Goal: find which of 11 crystals of space group Cmcm has a minimum direct gap of 4.7 eV, within 0.1 eV. Candidates are calculated one at a time with HSE06@PBE in GPAW. Before these calculations, all structures had been relaxed with r2SCAN. The mean atomic mass of each candidate is already known:

| candidate | mean atomic mass (u) |
|---|---|
| NaSbO3 | 39 |
| AgPbI3 | 139 |
| CsYHgSe3 | 110 |
| CaHf2O5 | 60 |
| BaWO4 | 64 |
| TlGeI3 | 132 |
| BaCaZr2O6 | 46 |
| KAuSe | 105 |
| RbHO | 34 |
| C | 12 |
| Y2HfO5 | 55 |

In earlier results for crystals of space group Cmcm, the minimum direct gap is mostly smaller where the mean atomic mass is higher. This is used to pick candidates.

The first candidate is NaSbO3, with a minimum direct gap of 2.5 eV. Since the value is too low, we pick C, whose mean atomic mass is lower at 12 u. The result is 4.7 eV. This crystal is therefore the one looked for. Search complete after two runs.